Finding the biaxial strain in the (001) plane that gives CdAg2 (Immm) a target density

Using PBE in VASP, I searched for the biaxial strain in the (001) plane that gives CdAg2 (Immm) a density of 9.799 g/cm³, within 0.020 g/cm³. Only the settings -2.4, -1.2, 0, +1.2 and +2.4 % can be calculated here.

Starting at +2.4 %, I get 9.371 g/cm³. So far the result is too low, and stretching a crystal usually lowers its density. I therefore tried 0 % next and got 9.624 g/cm³.

The last two runs, joined by a straight line, point to about −1.7 %. I take −1.2 % as the nearest setting and obtain 9.725 g/cm³. A straight line through the last two runs reaches the target at about −2.1 %. The nearest available setting is −2.4 %, which gives 9.791 g/cm³. This result is within the tolerance, which ends the search after four runs.

The following table gives every run from the steps above, listed in the order I ran them.

| strain (%) | density (g/cm³) |
|---|---|
| 2.4 | 9.371 |
| 0 | 9.624 |
| −1.2 | 9.725 |
| −2.4 | 9.791 |